**Locating the biaxial strain in the (100) plane at which TiO2 (P4_2/mnm) reaches a target strain normal to the plane**

TiO2 (P4_2/mnm): the biaxial strain in the (100) plane is sought at which the strain normal to the plane equals -1.90 % within 0.40 %. Runs use r2SCAN in the unnamed plane-wave code. The available settings are limited to -3, -1.5, +1.5 and +3 %.

The first run, at -1.5 %, gives 1.85 %. The last result was too high. Given that a crystal that is stretched in a plane usually gets thinner across it, +3 % is chosen next. It yields -3.56 %. The last two runs, joined by a straight line, put the target near +1.6 %. The run at +1.5 %, the closest setting available, gives -1.84 %. This is within tolerance. The search ends.

The table gives every run in chronological order.

| strain (%) | normal strain (%) |
|---|---|
| -1.5 | 1.85 |
| 3 | -3.56 |
| 1.5 | -1.84 |